Progress on finding the biaxial strain in the (001) plane that gives Ta3Sn (Pm-3n) the wanted density

The question for this part of the work was at what biaxial strain in the (001) plane the density of Ta3Sn (Pm-3n) comes to 14.983 g/cm³, within 0.030 g/cm³. We answered it with MACE-MPA-0 calculations in MACE. The calculations could only be carried out at -1.2, 0, +1.2 and +2.4 %, so the answer has to be read from these settings.

A first run at 0 % yielded 14.777 g/cm³. The value obtained so far was too low, and since stretching a crystal usually lowers its density, the search moved to -1.2 %, which gave 14.986 g/cm³. Since this is within the tolerance, the search was complete.